# Finding the pressure that gives Na (bcc) a target mean nearest-neighbour distance

Target: a mean nearest-neighbour distance of 3.3942 Å for Na (bcc), within 0.0200 Å. The pressure is varied. Runs use PBEsol in the unnamed plane-wave code. Runs are available only at 0, 2, 4 and 8 GPa.

The first run is at 0 GPa. It gives 3.6124 Å.

Current value: too high. It is known that pressure usually brings the atoms closer together. That points to 4 GPa, which gives 3.2744 Å.

A straight line through the last two runs reaches the target at about 2.6 GPa. The nearest setting available is 2 GPa. It gives 3.4001 Å.

This is within the tolerance. The search ends.